Using PET-OMAD-S in UPET, I searched for the biaxial strain in the (100) plane at which the calculated volume per atom of W3Mo (P2/m) equals 15.49 Å³ to within 0.02 Å³. Calculations can be carried out only at the following settings: -2.4, -1.6, -0.8 and 0 %.

The initial calculation at 0 % resulted in 15.62 Å³.

It is known that stretching a crystal usually gives it more volume. As my value so far was too high, I moved to −1.6 %, where the calculation gave 15.38 Å³.

A straight line through the last two runs reaches the target at about −0.87 %. The nearest available setting is −0.8 %, which gave 15.49 Å³.

The value at −0.8 %, 15.49 Å³, satisfies the target. This required three runs altogether.